# Searching crystals that contain lead for a wanted effective electron mass

The task: among 11 crystals that contain lead, find a crystal with an effective electron mass of 0.36 mₑ, within 0.01 mₑ. ABINIT 10.8.3 with LDA calculates one candidate after another.

Earlier calculations provide the following values of the minimum direct gap for the candidates.

```
candidate,structure,minimum direct gap (eV)
Ba2ZrPbO6,P4/mmm,2.0
SrZr2PbO6,Fm-3m,3.1
PbTe,rock salt,0.6
SrHf2PbO6,Fm-3m,3.3
PbZrO3,cubic perovskite,2.4
PbIF,P4/nmm,1.5
Ta2PbO6,P-31m,3.0
SnPbO3,cubic perovskite,2.7
HfPbO3,cubic perovskite,2.4
SnPbO3,Amm2,2.6
Si2SnPbO8,Cmmm,1.2
```

The choice follows a trend from earlier results for crystals that contain lead: those with a larger minimum direct gap mostly have a larger effective electron mass. We begin with SnPbO3 (cubic perovskite) and obtain 0.25 mₑ. Too low, so we pick a crystal with a larger minimum direct gap, namely SrHf2PbO6 at 3.3 eV. It yields 0.36 mₑ. With this result, the search has found the crystal it needs.